Finding the share of Ag replaced by Pd that gives Ag (fcc) the wanted mean nearest-neighbour distance

I want to find the share of Ag replaced by Pd at which Ag (fcc) has a mean nearest-neighbour distance of 2.7634 Å, to within 0.0080 Å. The runs use PET-MAD-S 1.6 in UPET. The calculations can be set up at 0, 25, 50, 75 and 100 %, and at no other settings.

The run at 50 % comes out at 2.8173 Å. Too high so far. Since a single run gives no direction, a second one follows at 0 %, with 2.9121 Å.

Linearly, the last two runs point to about 78 %. The run at 75 %, as close as the settings allow, gives 2.8000 Å. A straight line through the last two runs reaches the target at about 99 %. The nearest available setting is 100 %, which gives 2.7615 Å. With this result inside the tolerance, the search is complete after four runs.